Target: a density of 5.3 g/cm³, within 0.4 g/cm³, among 15 crystals that contain gold. Each candidate is calculated separately with PBE in VASP.

Known mean atomic mass of the candidates:

```
candidate              mean atomic mass (u)
Cs2CdAu4S4 (Ibam)                       118
Ag2Au2TeSe (Amm2)                       136
AlIn2AuSb4 (P-4m2)                      118
Rb3Ag2AuC6N6 (P-1)                       46
GaAuO3 (C2/c)                            63
Li2Al3AuO6 (C2/m)                        32
AlGaAu (half-Heusler)                    98
Au2SnBi (P-6m2)                         180
ZnAu3 (P-6m2)                           164
AlAuTeS (R3m)                            96
CoAuSi2 (Pmn2_1)                         78
Zr2AuSbO6 (P4/mmm)                       60
AuPd (R-3m)                             152
Ag3Au7Sn2Bi3 (P3m1)                     171
Na2InAuP2 (P-4m2)                        70
```

Trend for crystals that contain gold from earlier results: higher mean atomic mass, mostly higher density. The search follows this trend.

1. CoAuSi2 is taken first. Result: 9.1 g/cm³.
2. The result is too high. Li2Al3AuO6, with a lower mean atomic mass of 32 u, follows and gives 5.1 g/cm³.

This is within the tolerance of the target, so this crystal is the one sought.